# Mean nearest-neighbour distance of Pd (fcc) as a function of pressure

For Pd (fcc), the question is which pressure gives a mean nearest-neighbour distance of 2.761 Å within 0.002 Å. Each run is a PET-MAD-S 1.6 calculation in UPET. The answer is limited to the computed settings, which are 0, 2.5, 5 and 7.5 GPa.

At 7.5 GPa, the starting point, the result is 2.726 Å. The last result is too low. As pressure usually brings the atoms closer together, the next candidate is 5 GPa, whose run gives 2.737 Å. A straight line through the last two runs reaches the target at about -0.5 GPa. The nearest available setting, 0 GPa, gives 2.761 Å. This value is close enough to 2.761 Å, so no further runs are needed. Total: three runs.